Using PBE in CP2K 2026.2, I calculate the ionisation energy of 14 films that contain zinc one at a time until one reaches 8.0 eV within 0.1 eV.

I list below the known band gap of the candidates, as obtained in earlier calculations.

| candidate | crystal structure | film | band gap (eV) |
|---|---|---|---|
| ZnF2(001) | rutile | 4.8 Å | 3.9 |
| CdZnS2(11-20) | R3m | 6.0 Å | 2.0 |
| Mg2ZnSi3N6(010) | Cm | 4.6 Å | 1.1 |
| Mg2ZnO3(100) | C2/m | 6.4 Å | 2.2 |
| ZnSiN2(11-20) | P3m1 | 9.2 Å | 1.2 |
| ZnHgSe2(10-10) | P6_3mc | 11.0 Å | 0.6 |
| ZnHg2Te3(010) | Imm2 | 13.7 Å | 0.7 |
| MgZnO2(11-20) | R-3m | 6.1 Å | 1.0 |
| Li3Zn2SbO6(010) | C2/m | 4.6 Å | 2.1 |
| Zn2SeS(11-20) | R3m | 3.9 Å | 2.8 |
| ZnCd4Te5(100) | Imm2 | 6.9 Å | 1.6 |
| ZnCd3HgTe5(11-20) | R3m | 9.2 Å | 1.2 |
| ZnCdSnO4(010) | – | 10 Å, Zn at the surface | 0.9 |
| LiZnN(110) | half-Heusler | 8.7 Å | 0.5 |

Earlier results for films that contain zinc show that those with a larger band gap mostly have a higher ionisation energy. I use this to choose the next candidate.

My first run is for ZnCdSnO4(010), and the result is 6.8 eV. That is too low, so I take a crystal with a larger band gap next: Li3Zn2SbO6(010), whose band gap is 2.1 eV. It gives 5.5 eV. With Li3Zn2SbO6(010) the result went the wrong way, which shows that the band gap is not the only factor. I carry on. A value that is too low calls for a larger band gap, so ZnF2(001), whose band gap is 3.9 eV, is calculated next, giving 8.0 eV. With this crystal the search is complete after three runs.